The aim is to find, among 13 crystals with the rock-salt structure, a crystal whose lattice parameter a is 5.7345 Å to within 0.0700 Å. The lattice parameter a was computed with r2SCAN in VASP, one candidate at a time.

We list below the mean atomic mass of all candidates, which is known beforehand.

```
candidate,mean atomic mass (u)
NbGe,83
HgTe,164
CuSe,71
EuSe,115
GeTe,100
VSi,40
NiS,45
YSb,105
PtSi,112
VN,32
PbTe,167
PdO,61
GeSb,97
```

The choice is guided by earlier results for crystals with the rock-salt structure: those with a higher mean atomic mass mostly also have a larger lattice parameter a.

For the first candidate, EuSe, the calculation yields a lattice parameter a of 6.1019 Å. This is above the target, so we turned to GeSb, whose mean atomic mass of 97 u is lower. Its result is 5.7700 Å. The search is complete: this is the crystal being looked for.